At what biaxial strain in the (001) plane does the maximum zone-centre phonon frequency without LO shift of Al4As3P (Pmm2) reach 398.0 cm⁻¹, within 0.8 cm⁻¹? This is determined by calculations with PBEsol in VASP. Runs can be carried out at the following settings only: 0, +1, +2 and +3 %.

The search begins at 0 %, with a result of 412.9 cm⁻¹.

The first value, obtained at the extreme setting, exceeds the target. Only one side is left open, and the next run, with +2 %, gives 402.9 cm⁻¹.

A straight line through the last two runs reaches the target at about +3.0 %. The nearest setting available is +3 %, which gives 397.9 cm⁻¹.

The result lies within the tolerance of the target value, so the search is complete after three runs.

All runs described above are listed below in the order in which they were made.

```
strain (%)	max. phonon at Γ, no LO shift (cm⁻¹)
0	412.9
2	402.9
3	397.9
```